We looked for the share of O replaced by S that brings the lattice parameter a of Li3AlGa2O6 (C2/m) to 5.02 Å (tolerance 0.05 Å), calculating with PBEsol in Quantum ESPRESSO 7.5. We can carry out calculations at 0, 16.7, 83.3 and 100 %, and at no other settings.

Starting at 83.3 %, we obtain 5.90 Å.

The value lies above the target, so a second point at 100 % was calculated to fix the direction. It gives 6.07 Å.

Wrong direction: the other side, at 0 %, yields 4.99 Å.

Close enough to 5.02 Å, so the search is complete.

Interpolated between the runs, 2.7 % would give 5.02 Å exactly.